# Selecting among crystals of the NiAs type by mean nearest-neighbour distance

This section follows a search through 11 crystals of the NiAs type for a mean nearest-neighbour distance of 2.8446 Å, with a tolerance of 0.0300 Å, where each candidate was calculated in turn with SevenNet-0 in SevenNet. Each candidate's mean atomic mass, available before the search, appears in the table below.

```
candidate  mean atomic mass (u)
MoAs                         85
NbC                          52
PtBi                        202
WN                           99
SbS                          77
ZrTe                        109
PdTe                        117
CoS                          45
IrSn                        155
TiS                          40
NbN                          53
```

Since earlier results for crystals of the NiAs type mostly pair a higher mean atomic mass with a larger mean nearest-neighbour distance, candidates were chosen with this in mind. The first candidate is NbN, whose mean nearest-neighbour distance comes out as 2.2248 Å. Being too low, the result leads to IrSn, a candidate with a higher mean atomic mass of 155 u. Its calculation gives 2.7321 Å. The value is too low, which points to a crystal with a higher mean atomic mass, and PtBi, whose mean atomic mass is 202 u, yields 2.8562 Å. This crystal meets the target within the tolerance and ends the search.